Goal: find which of 11 crystals that contain aluminium has a band gap of 2.3 eV, within 0.1 eV. We calculate the band gap one candidate at a time with PBE+D3 in CP2K. We take structures that were relaxed beforehand with PBEsol, not with the method of these calculations. The table below gives the mean atomic mass, known in advance, for each candidate.

| candidate | structure | mean atomic mass (u) |
|---|---|---|
| GaAlSb2 | P-4m2 | 85.06 |
| AlIn2Sb3 | I-4m2 | 103.65 |
| AlGa4As5 | Imm2 | 68.05 |
| AlGaIn4N6 | Pm | 53.34 |
| Al2InP3 | I-4m2 | 43.62 |
| Al2GaInN4 | P4/mmm | 36.82 |
| Al2CuAg | P3m1 | 56.34 |
| AlGa7Bi8 | P-4m2 | 136.68 |
| AlIn4N5 | C2/m | 55.63 |
| AlGa7Sb8 | P-4m2 | 93.07 |
| Ga3AlN4 | P3m1 | 36.52 |

For crystals that contain aluminium, earlier results link a higher mean atomic mass to a smaller band gap in most cases. That guides which candidate comes next.

1. The calculation for Al2GaInN4, our first pick, gives 1.1 eV.
2. Since the value is too low, we try Ga3AlN4, which has a lower mean atomic mass (36.52 u). Result: 2.3 eV.

That settles it. This crystal is the one sought, found after two runs.